Locating the biaxial strain in the (100) plane that yields a desired in-plane stress for GaInAsP (Pmm2)

We determine the biaxial strain in the (100) plane at which GaInAsP (Pmm2) attains an in-plane stress of -1.33 GPa to within 0.10 GPa, using PBE in VASP. No setting other than -1, -0.5, +0.5 and +1 % can be sampled.

At +0.5 %, the initial calculation yields 0.60 GPa. The value obtained so far is too high. It is known that more stretching needs more tensile stress, so the search moves to -0.5 % and obtains -0.66 GPa. Drawing a straight line through the last two results points to about -1.03 %. The run at -1 %, closest to this, gives -1.32 GPa. The search ends at -1 %, where the result of -1.32 GPa matches -1.33 GPa within tolerance, after three runs.